**CdHgTeS (P3m1): adjusting biaxial strain in the (11-20) plane to reach a chosen mean nearest-neighbour distance**

We look for the biaxial strain in the (11-20) plane that gives CdHgTeS (P3m1) a mean nearest-neighbour distance of 2.6108 Å, to within 0.0007 Å, using Stillinger-Weber in LAMMPS. We can run the calculations only at 0, +0.5, +1 and +1.5 %.

At 0 % the calculation returns 2.6015 Å.

The current value is too low. Because stretching a crystal usually moves its atoms apart, the search continues with +1 % and gets 2.6103 Å. This meets the target of 2.6108 Å, so no further runs are needed.